Searching crystals of space group Ccce for a chosen density of states near the Fermi level

Which of 9 crystals of space group Ccce has a density of states near the Fermi level of 0.50 states/eV per atom, within 0.01 states/eV per atom? We answer this by calculating the density of states near the Fermi level with r2SCAN in VASP, one candidate after the other.

To guide the choice, here is the mean atomic mass of every candidate, known before the search.

```
candidate	mean atomic mass (u)
PtSi4	61.5
AuPb4	205.2
PtGe4	97.1
Mg4Pd	40.7
PdSb4	118.7
AuSn4	134.4
NiSn4	106.7
In4Au	131.2
AuGe4	97.5
```

Earlier results for crystals of space group Ccce show that those with a higher mean atomic mass mostly have a higher density of states near the Fermi level. This guides which candidate to try next.

For the first candidate, NiSn4, the calculation gives 0.38 states/eV per atom.

Since the value is too low, we pick AuSn4, whose mean atomic mass is higher at 134.4 u. The calculation gives 0.39 states/eV per atom.

That is too low, so the next candidate has a higher mean atomic mass: AuPb4, with 205.2 u. It gives 0.50 states/eV per atom.

Since this matches 0.50 states/eV per atom within the tolerance, the search ends with this crystal.